**A target elastic constant C44 among crystals of the CsCl type**

Question: which of 11 crystals of the CsCl type has an elastic constant C44 of 75.97 GPa, within 4.00 GPa? We calculate the elastic constant C44 with PBE in Quantum ESPRESSO, one candidate at a time.

Earlier calculations give the mean nearest-neighbour distance for each candidate, as follows.

\begin{tabular}{lr}
\hline
candidate & mean nearest-neighbour distance (Å) \\
\hline
BePd & 2.4512 \\
ZrRu & 2.8339 \\
RuGe & 2.6274 \\
YAu & 3.1204 \\
TiRu & 2.6678 \\
FeCo & 2.4642 \\
FeRu & 2.5688 \\
LiPt & 2.5540 \\
CaIn & 3.3461 \\
FeRh & 2.6053 \\
HfRu & 2.8130 \\
\hline
\end{tabular}

Earlier results for crystals of the CsCl type show that those with a larger mean nearest-neighbour distance mostly have a lower elastic constant C44. That guides the choice here. Starting with YAu, we get an elastic constant C44 of 33.63 GPa. Too low, so we go to a smaller mean nearest-neighbour distance: ZrRu (2.8339 Å), which gives 63.45 GPa. The last two results, on a straight line, point to a mean nearest-neighbour distance of about 2.7136 Å. TiRu is closest with 2.6678 Å and gives 86.91 GPa. A straight line through the last two results puts the target at a mean nearest-neighbour distance of about 2.7453 Å. Of the candidates left, HfRu comes nearest, at 2.8130 Å, and gives 79.67 GPa. This is the crystal that was sought, with a value matching 75.97 GPa.